# Progress on finding a wanted maximum zone-centre phonon frequency without LO shift among crystals that contain yttrium

We search 9 crystals that contain yttrium for one with a maximum zone-centre phonon frequency without LO shift of 481.46 cm⁻¹, within 40.00 cm⁻¹, and calculate the maximum zone-centre phonon frequency without LO shift with PET-OMAD-S in UPET 0.3.1 for one candidate at a time.

The table below lists the mean atomic mass of each candidate, which is already known.

| candidate | structure | mean atomic mass (u) |
|---|---|---|
| Y2AlBN4 | Cm | 33.95 |
| YSc2In2N5 | R3m | 47.85 |
| Y2ScInN4 | R3m | 49.20 |
| LaYO3 | P-6m2 | 55.16 |
| KYCu10 | P6/mmm | 63.62 |
| YRh3B | Pm-3m | 81.69 |
| YZnPb | half-Heusler | 120.50 |
| Y2GaBN4 | P3m1 | 39.30 |
| YPtAs | half-Heusler | 119.64 |

The choice follows a trend from earlier results for crystals that contain yttrium: where the mean atomic mass is higher, the maximum zone-centre phonon frequency without LO shift is mostly lower.

The search begins with Y2AlBN4. Its maximum zone-centre phonon frequency without LO shift is 1125.19 cm⁻¹.

Too high. We therefore turn to YRh3B, whose mean atomic mass is higher at 81.69 u, and obtain 528.90 cm⁻¹.

The last value lies above the target, so the next candidate needs a higher mean atomic mass. We choose YPtAs (119.64 u), which gives 196.38 cm⁻¹.

The search ends without a match. The results so far and the rule that guides the search place the wanted crystal at a mean atomic mass between 81.69 u and 119.64 u, but none of the untried candidates falls in that range. The closest result is that of YRh3B, at 528.90 cm⁻¹.